Among 13 crystals that contain phosphorus, a crystal with a density of 5.661 g/cm³, to within 0.100 g/cm³, was sought. Candidates were calculated one after another with PET-OMAD-S, using UPET. The following table gives the mean atomic mass of each candidate, which was known before the search began.

| candidate | mean atomic mass (u) |
|---|---|
| CsTi2PC (P4mm) | 54 |
| In6AsP5 (Cm) | 77 |
| Al7GaAs4P4 (Pmm2) | 43 |
| AlGaIn2P4 (Cm) | 56 |
| Li2AuP (Cmcm) | 60 |
| AlIn4As3P2 (C2) | 77 |
| Sc3Ir2RuP3 (Amm2) | 79 |
| Ga6As4PN (Cm) | 64 |
| In6SbP5 (Cm) | 80 |
| La2PS (P4/mmm) | 85 |
| AlTlAsP (P3m1) | 84 |
| Ga4In2SbAs3P2 (P1) | 76 |
| Al3In2P5 (R3m) | 47 |

In earlier results for crystals that contain phosphorus, crystals whose mean atomic mass was higher mostly also had a higher density. Candidates were chosen with this in mind. Starting with In6AsP5, the calculation gave 4.915 g/cm³. To raise the result, a candidate with a higher mean atomic mass was selected, namely AlTlAsP (84 u). It gave 5.640 g/cm³. The value agreed with the target of 5.661 g/cm³, so this crystal was taken as the one sought.